Calculations with PBE in VASP are used to find the share of Zn replaced by Cd that gives Zn2SeS (R3m) a maximum zone-centre vibration frequency of 289 cm⁻¹, with a tolerance of 2 cm⁻¹. Runs are available at 0, 25, 50, 75 and 100 % and at no intermediate or further settings.

The first run, at 50 %, gives 271 cm⁻¹. The result is too low. A second run at 100 % is needed to see the direction of the change and gives 257 cm⁻¹. Going the other way, to 0 %, gives 288 cm⁻¹, because the previous step moved away from the target. This is sufficiently close to the target of 289 cm⁻¹, so the search ends after three runs.